Among 9 films that contain copper, the target is a work function of 3.657 eV to within 0.030 eV. Calculations use LDA in CP2K 2026.2 and treat one candidate at a time. For each candidate, the mean nearest-neighbour distance is known from earlier calculations:

\begin{tabular}{lrrr}
\hline
candidate & crystal structure & film & mean nearest-neighbour distance (Å) \\
\hline
TiAl2Cu(100) & Pmn2\_1 & 8.2 Å & 2.55 \\
TiCu2(001) & Cmcm & 6.5 Å & 2.53 \\
Ni3CuSn2(001) & – & 13 Å, Sn at the surface & 2.46 \\
TiCu(001) & P4/nmm & 11.7 Å & 2.53 \\
LaAl3Cu(100) & – & 8 Å, Cu at the surface & 2.58 \\
In3Cu2(001) & – & 11 Å, Cu at the surface & 2.66 \\
Al4Cu(110) & Immm & 9.0 Å & 2.64 \\
YSc2Cu3(110) & – & 7 Å, Sc at the surface & 2.72 \\
Al2NiCu(110) & P4/mmm & 4.1 Å & 2.43 \\
\hline
\end{tabular}

Earlier results show a trend for films that contain copper. Those whose mean nearest-neighbour distance is larger mostly have a smaller work function, and this guides the selection. For TiCu(001), the first candidate, the work function comes out at 3.966 eV. Too high. Next is LaAl3Cu(100), whose mean nearest-neighbour distance is larger at 2.58 Å. Result: 4.102 eV. The result for LaAl3Cu(100) departs from the expected trend, which shows that the mean nearest-neighbour distance is only a rough guide. The search proceeds. To bring the value down, In3Cu2(001) is chosen for its larger mean nearest-neighbour distance of 2.66 Å. It yields 4.438 eV. The result for In3Cu2(001) moved away from the target, against the rule of thumb, so the mean nearest-neighbour distance is not all that counts. The search continues. Since the value is above the target, the next candidate has a larger mean nearest-neighbour distance: YSc2Cu3(110) at 2.72 Å, giving 3.669 eV. With this result the crystal in question is found, after four runs.